At which biaxial strain in the (0001) plane does the minimum direct gap of MgGeN2 (P3m1) come to 2.274 eV, to within 0.020 eV? Calculations with PBE0 in VASP 6.6.1 are used to find out. All calculations used geometries relaxed beforehand with PBEsol. Settings other than -2.25, -1.5, -0.75 and 0 % cannot be run.

The first run, at -2.25 %, gives 2.324 eV.
Run 1 was made at an extreme setting. Its result exceeds the target, which leaves the settings on one side as the only candidates. -1.5 % follows and yields 2.242 eV.
The search ends without a match. Between the adjacent settings -2.25 % and -1.5 % the result crosses the target of 2.274 eV, yet both results lie outside the tolerance. Best result: 2.242 eV, at -1.5 %. Estimated setting for 2.274 eV by linear interpolation: about -1.79 %.